This entry searches for the biaxial strain in the (0001) plane at which MgGeN2 (R3m) has a density of 4.102 g/cm³, within 0.020 g/cm³. All runs use PBE in VASP. Runs are available only at -2.4, -1.2, 0, +1.2 and +2.4 %.

The search starts at 0 %. The result is 4.176 g/cm³. Current value: too high. It is known that stretching a crystal usually lowers its density. That points to +2.4 %, which gives 4.020 g/cm³. By a straight line through the last two results, the target lies near +1.1 %. So the next run is at +1.2 %. It gives 4.097 g/cm³. That is close enough to 4.102 g/cm³. Search done after three runs.